At what biaxial strain in the (0001) plane does the volume per atom of Au5Sb (R32) come to 18.14 Å³, within 0.02 Å³? This is settled by calculations with PBEsol in CP2K. Runs could be performed at -1.6, -0.8, 0, +0.8 and +1.6 % and at no other settings.

The initial run at 0 % yields 18.31 Å³. Since stretching a crystal usually gives it more volume and the present value is too high, −0.8 % is the natural next setting. It yields 18.22 Å³. A linear estimate from the last two runs puts the target near −1.51 %. The closest setting available is −1.6 %, which gives 18.13 Å³. With this value inside the tolerance, no further runs are needed.